## Adjusting the biaxial strain in the (010) plane to set the maximum zone-centre phonon frequency without LO shift of TaAlO4 (Pbcn)

The search concerned TaAlO4 (Pbcn): at which biaxial strain in the (010) plane would its maximum zone-centre phonon frequency without LO shift be 876 cm⁻¹, within 2 cm⁻¹? It was carried out with PBEsol in the unnamed plane-wave code. No settings other than -1.6, -0.8, 0, +0.8 and +1.6 % could be used for the runs.

The search began at 0 %, where the value came out at 852 cm⁻¹.

The value was too low. Since one run alone did not indicate the direction, a second one followed at -1.6 %, giving 875 cm⁻¹. The result at -1.6 %, 875 cm⁻¹, was close enough to 876 cm⁻¹, and the search stopped there.